# Matching a required formation energy within a set of crystals of space group Amm2 that contain phosphorus

Using PBEsol in Quantum ESPRESSO, calculate the formation energy of 9 crystals of space group Amm2 that contain phosphorus one by one until one comes to -0.5938 eV/atom within 0.0200 eV/atom. The table gives the mean atomic mass of every candidate, already known before the search.

\begin{tabular}{lr}
\hline
candidate & mean atomic mass (u) \\
\hline
In4Sb3P & 107 \\
Mn2CrNi3P3 & 48 \\
Au4SiPbP4 & 115 \\
MnFe2Co3P3 & 48 \\
Mn2FeCo3P3 & 48 \\
Li5PS4Cl2 & 22 \\
Al2Ga2Sb3P & 74 \\
Al4Sb3P & 63 \\
Ga4Sb3P & 84 \\
\hline
\end{tabular}

Past results for crystals of space group Amm2 that contain phosphorus: where the mean atomic mass is higher, the formation energy is mostly higher too. Choosing candidates on that basis. Run 1: Li5PS4Cl2, with a formation energy of -1.2644 eV/atom. Result below target. Next candidate Al2Ga2Sb3P, whose mean atomic mass of 74 u is higher. It gives -0.1540 eV/atom. Going to a lower mean atomic mass because the value is too high: Mn2CrNi3P3, mean atomic mass 48 u, result -0.5961 eV/atom. This crystal meets the target of -0.5938 eV/atom. Search ended after three runs.